Finding the pressure that gives Sr2HfPbO6 (Fm-3m) a chosen volume per atom

At which pressure does the volume per atom of Sr2HfPbO6 (Fm-3m) come to 14.15 Å³, within 0.03 Å³? Calculations with PBEsol in VASP answer this. Runs are available only at the following settings: 0, 1.5, 3 and 4.5 GPa.

The first calculation is done at 0 GPa and comes out at 14.36 Å³. So far the result is too high. It is known that pressure lowers the volume per atom, which points the search toward 3 GPa. That run gives 14.09 Å³. The target sits between what 0 GPa and 3 GPa give, so the run at 1.5 GPa comes next and yields 14.23 Å³. Between 1.5 GPa and 3 GPa there is no available setting, and neither of them comes within the tolerance of the target. The target, 14.15 Å³, still lies between their two results. The closer of the pair is 3 GPa, at 14.09 Å³, and a straight-line estimate places the target at about 2.4 GPa.